The task is to find the pressure at which Ga3InSe3S (P3m1) has a band gap of 1.28 eV, to within 0.01 eV. Each run uses G0W0@PBEsol in VASP. The geometries are those obtained by relaxing each crystal with r2SCAN+D3(BJ). Runs can only be done at 0, 1.5, 3, 4.5 and 6 GPa. Nothing in between is available.

We start at 0 GPa and obtain 1.50 eV.
With the first run at an extreme setting giving too high a value, there was only one way to go, and 3 GPa was run next, giving 1.43 eV.
Right direction, but too short a step. The run at 6 GPa, further on, yields 1.27 eV.
This meets the tolerance, which ends the search after three runs.